# Volume per atom of TaNb4N5 (P-6m2) as a function of biaxial strain in the (11-20) plane

The task is to find the biaxial strain in the (11-20) plane at which the volume per atom of TaNb4N5 (P-6m2) reaches 10.64 Å³, within 0.04 Å³. r2SCAN calculations in VASP 6.6.1 provide the answer. The setup permits calculations at -2.4, -1.2, 0, +1.2 and +2.4 % and at no other settings.

A first calculation at 0 % returns 10.85 Å³. The current result is too high, and stretching a crystal usually gives it more volume. The search therefore tries −2.4 % next and obtains 10.50 Å³. A linear estimate from the last two results points to roughly −1.4 %, so the next run goes to −1.2 %, the closest available setting, and returns 10.67 Å³. This is close enough to 10.64 Å³ to meet the tolerance, so no further runs follow.